# Crystals that contain gallium screened for a target formation energy

The task is to find, among 9 crystals that contain gallium, a crystal with a formation energy of -0.40 eV/atom, within 0.02 eV/atom. Candidates are calculated one after another with PBE in VASP. The table below lists the mean nearest-neighbour distance of every candidate, taken from earlier calculations.

```
candidate      structure  mean nearest-neighbour distance (Å)
AlGaBiP             Ima2                                 2.50
Al4Ga2Sb3As2P         Pm                                 2.51
GaH2F             P4/mmm                                 1.79
GaSbAs2              R3m                                 2.57
Al6GaP7              R3m                                 2.38
Al3Ga2BiAs4          R3m                                 2.51
Sc2GaN3             Immm                                 2.19
Sc2AlGaIn2N6          Pm                                 2.18
AlGaIn2N4           Pmm2                                 1.98
```

Among crystals that contain gallium, a larger mean nearest-neighbour distance has mostly been found together with a higher formation energy in earlier results. The search makes use of this.

The first candidate is GaSbAs2, and its formation energy comes out as 0.00 eV/atom. The result exceeds the target. The next candidate therefore has a smaller mean nearest-neighbour distance: Sc2GaN3 (2.19 Å), which gives -1.22 eV/atom. A linear estimate from the last two results suggests a mean nearest-neighbour distance of about 2.45 Å. The closest remaining candidate is AlGaBiP, at 2.50 Å, which yields -0.11 eV/atom. The last two results indicate, by a linear estimate, a mean nearest-neighbour distance of roughly 2.42 Å. Among those left, Al6GaP7 with 2.38 Å is nearest, and its result is -0.60 eV/atom. In total, four runs were carried out. Their results, like the rule used to choose candidates, indicate that the wanted crystal should have a mean nearest-neighbour distance between 2.38 Å and 2.50 Å. Since no untried candidate lies within these bounds, the search stops at this point. The nearest value obtained was -0.60 eV/atom, for Al6GaP7.